Using FLEUR with PBE, we calculate the density of states near the Fermi level of 9 crystals of space group Cmcm, one at a time, looking for a value of 0.88 states/eV per atom within 0.01 states/eV per atom. Structural relaxation was done beforehand, with r2SCAN. The following table gives the known mean atomic mass for each candidate.

| candidate | mean atomic mass (u) |
|---|---|
| ZrNi | 75.0 |
| CaAg | 74.0 |
| Al2Ga | 41.2 |
| YAg | 98.4 |
| Al2In | 56.3 |
| ZrPt | 143.2 |
| MgAg | 66.1 |
| LiAg | 57.4 |
| MgAl2 | 26.1 |

Among crystals of space group Cmcm, a higher mean atomic mass has mostly gone with a higher density of states near the Fermi level in earlier results. This helps us decide which candidate to try. Our first candidate, CaAg, gives 0.59 states/eV per atom. To bring the value up, we pick a crystal with a higher mean atomic mass: YAg, at 98.4 u. This gives 0.89 states/eV per atom. As this falls within the tolerance, the search ends with this crystal, after two runs in total.